The film height of In2TeSe (single layer) and the share of Se replaced by S needed to hit the target

My goal was a film height of 5.89 Å for In2TeSe (single layer), within 0.01 Å, by adjusting the share of Se replaced by S. I did the calculations in GPAW at the r2SCAN level. Runs are possible only at 0, 33.3, 66.7 and 100 %.

At 33.3 %, the first result was 5.82 Å. That is too low, and from one run I couldn't tell which way to go, so I tried 0 % next. It gave 5.77 Å.

From a linear estimate based on the last two results, the target should lie near 80 %. I ran the closest available setting, 66.7 %, and got 5.85 Å. The last step went the right way but not far enough, so I went on to 100 %. It gave 5.89 Å. This is close enough to 5.89 Å, and the search ended with that run.